Among 11 crystals of the CdI2 type, we look for one whose longitudinal speed of sound is 5.140 km/s, give or take 0.100 km/s, using PET-OMAD-S in UPET to calculate one candidate after another.

From earlier calculations, the volume per atom of each candidate is already known:

| candidate | volume per atom (Å³) |
|---|---|
| BaGe2 | 26.9 |
| CaGe2 | 22.5 |
| PtTe2 | 24.5 |
| SrSi2 | 22.6 |
| Al2Mo | 14.9 |
| CaSi2 | 20.7 |
| PdTe2 | 23.8 |
| Ta2C | 13.6 |
| NaGe2 | 23.4 |
| Ag2F | 14.3 |
| Nb2Mo | 16.7 |

A pattern from earlier results for crystals of the CdI2 type helps here: those whose volume per atom is larger mostly have a longitudinal speed of sound that is lower.

For PdTe2, the first candidate, the result is 3.664 km/s.

The result is too low. Aiming higher, we pick a candidate with a smaller volume per atom, namely Nb2Mo with 16.7 Å³, and obtain 5.102 km/s.

The value lies within the tolerance, which makes this crystal the answer to the search.